Calculations with PBEsol in VASP 6.6.1 were used to determine the strain along [010] under uniaxial stress for which Ti2GaSeS2 (C2) reaches a density of 5.20 g/cm³, within 0.01 g/cm³. Calculations are available only at -1.2, 0, +1.2 and +2.4 %, so the answer is limited to these settings.

We started at -1.2 %, which gives 5.29 g/cm³. It is known that stretching a crystal usually lowers its density. As the value so far is too high, the search turned to +1.2 %, where the result was 5.23 g/cm³. By a linear estimate from the last two results the target lies near +2.4 %, so the next run was at +2.4 %, the closest available, giving 5.20 g/cm³. This lies within the tolerance around the target of 5.20 g/cm³, so the search ends after three runs.